We are looking for a crystal among 8 films with (110) faces whose band gap is 1.54 eV to within 0.10 eV. The band gap is calculated for one candidate after another, using HSE06 in the unnamed code.

For each candidate, the mean nearest-neighbour distance is known from previous calculations. These values are collected here.

| candidate | crystal structure | film | mean nearest-neighbour distance (Å) |
|---|---|---|---|
| LaTaO4(110) | Cmc2_1 | 3.8 Å | 1.953 |
| Cd2SeS(110) | I-42d | 4.2 Å | 2.493 |
| Sr2ZnAsP(110) | Cmc2_1 | 12.2 Å | 2.637 |
| MgVO3(110) | Cmcm | 4.7 Å | 1.729 |
| HgZnTe2(110) | I-42d | 13.4 Å | 2.674 |
| Ba3ZnN2O(110) | P4/mmm | 5.7 Å | 2.232 |
| ZnMoO4(110) | P2/c | 10.8 Å | 1.809 |
| Ba2Sn3O8(110) | C2/m | 5.7 Å | 2.101 |

A useful guide here comes from earlier results for films with (110) faces. In these, a larger mean nearest-neighbour distance is mostly found together with a smaller band gap, and we chose candidates accordingly. First we calculate Cd2SeS(110), which gives 2.91 eV. That lies above the target, so we move to HgZnTe2(110), which has a larger mean nearest-neighbour distance of 2.674 Å. The calculation gives 1.59 eV. With 1.59 eV, HgZnTe2(110) is a crystal that meets the target. That took two runs.